Which of 10 crystals that contain oxygen reaches an electronic permittivity of 3.59, within 0.08? r2SCAN+D3(BJ) calculations in the unnamed code test one candidate at a time. Structures come from an earlier relaxation with r2SCAN. Each candidate's minimum direct gap, taken from earlier calculations:

\begin{tabular}{lrr}
\hline
candidate & structure & minimum direct gap (eV) \\
\hline
SrTiO3 & I4/mcm & 2.3 \\
LiTaO3 & R3c & 4.4 \\
Cs2BiSbO4 & C2 & 2.7 \\
InGaZnO4 & R3m & 1.8 \\
Al2O3 & R-3c & 7.1 \\
ScZnGaO4 & R3m & 2.9 \\
ZnAlGaO4 & R3m & 2.5 \\
Na2BiSbO4 & C2 & 1.5 \\
K2BiSbO4 & C2 & 2.1 \\
Ag2BiSbO4 & C2 & 1.3 \\
\hline
\end{tabular}

Among crystals that contain oxygen, those whose minimum direct gap is larger have mostly shown a lower electronic permittivity in earlier results. The search uses this as a guide. The search starts with InGaZnO4, which gives 4.08. This is too high. The next candidate should have a larger minimum direct gap. Cs2BiSbO4, at 2.7 eV, gives 3.52. The result meets the target of 3.59, which ends the search with this crystal.